Here are 12 crystals that contain sulfur. We want one whose maximum zone-centre phonon frequency without LO shift comes to 339.05 cm⁻¹, within 10.00 cm⁻¹. Candidates are calculated one after another with PET-OMat-S in UPET. Previous work has computed the bulk modulus for each candidate. The table collects these values.

```
candidate,structure,bulk modulus (GPa)
SrAg2S2,I4_1/amd,38.4
Pb5SeS4,Immm,49.2
Hg2SeS,I-42d,44.3
MgCu3HgS5,R3m,67.1
Ag2SeS,R-3m,79.8
Ni3SO6,R3,157.5
TaWS8,P422,63.7
Sn5TeSe2S2,R-3m,48.3
Zn3Cd2SeS4,R3m,57.9
Y2MgSnS6,P-6m2,63.0
YNbCS,R3m,139.3
V2SeS,P-6m2,105.3
```

Earlier results for crystals that contain sulfur show a pattern. Those with a higher bulk modulus mostly have a higher maximum zone-centre phonon frequency without LO shift. That helps steer the search.

We start with YNbCS. The calculation gives 489.25 cm⁻¹. The result is too high. The next pick is V2SeS, with a lower bulk modulus of 105.3 GPa. It returns 332.50 cm⁻¹. This crystal matches 339.05 cm⁻¹ closely enough. The search is over.